For WMoSe4 (single layer), I need the share of Se replaced by Te that brings the mean nearest-neighbour distance to 2.56 Å, within 0.01 Å. The runs use PBEsol in VASP 6.6.1. I have no settings other than 0, 25, 50, 75 and 100 % to work with.

The first run, at 0 %, gives 2.52 Å. Since the first run sat at an extreme setting and gave too low a value, only one direction is left to search. The next run used 50 %. It gave 2.58 Å. A straight line through the last two runs reaches the target at about 33 %. The nearest setting available is 25 %, which gives 2.55 Å. This is close enough to 2.56 Å. The search ends after three runs.